We seek, among 10 crystals that contain aluminium, a crystal whose Debye temperature is 714.32 K to within 20.00 K. Each candidate is calculated in turn using MACE-MPA-0+D3(BJ) in MACE.

For each candidate, the mean nearest-neighbour distance from earlier calculations is:

| candidate | structure | mean nearest-neighbour distance (Å) |
|---|---|---|
| AlGa2InS6 | Cm | 2.32 |
| AlGa3In2As6 | C222 | 2.50 |
| GaAlP2 | Pmn2_1 | 2.36 |
| Al2Ag2SeS3 | C2 | 2.35 |
| Y2Sc3AlN6 | Cm | 2.19 |
| AlGa2SbAs2 | Imm2 | 2.49 |
| Al2GaIn5Sb2P6 | Pm | 2.50 |
| ScAl2GaO6 | R3 | 1.90 |
| LuAl3O6 | R3 | 1.90 |
| AlGa5Sb4As2 | C2 | 2.53 |

In earlier results for crystals that contain aluminium, crystals with a larger mean nearest-neighbour distance mostly have a lower Debye temperature. This rule, which applies to crystals that contain aluminium, directs the search.

1. Start with Al2Ag2SeS3. The result is 217.24 K.
2. This is too low, so a crystal with a smaller mean nearest-neighbour distance is tried next: ScAl2GaO6, whose mean nearest-neighbour distance is 1.90 Å. It gives 743.23 K.
3. The value exceeds the target, so the choice moves to a larger mean nearest-neighbour distance. Y2Sc3AlN6 (2.19 Å) gives 710.01 K.

This is the required crystal. The search took three runs.